## Controlling the strain normal to the plane of LaRhGe3 (I4mm) by biaxial strain in the (110) plane

For LaRhGe3 (I4mm), we seek the biaxial strain in the (110) plane at which the strain normal to the plane comes to 3.48 % within 0.30 %, using MACE-MPA-0 calculations in MACE. Calculations are available only at -3, -1.5, +1.5 and +3 %, so the answer must be chosen from these settings.

In the first run, at +3 %, the value obtained is -2.68 %. Because a crystal that is stretched in a plane usually gets thinner across it, a value that is too low calls for a move to -1.5 %. That setting gives 1.57 %. The last two points, joined by a straight line, meet the target at roughly -3.5 %. The closest available setting is -3 %, with a result of 3.32 %. With this result inside the tolerance, the search stops.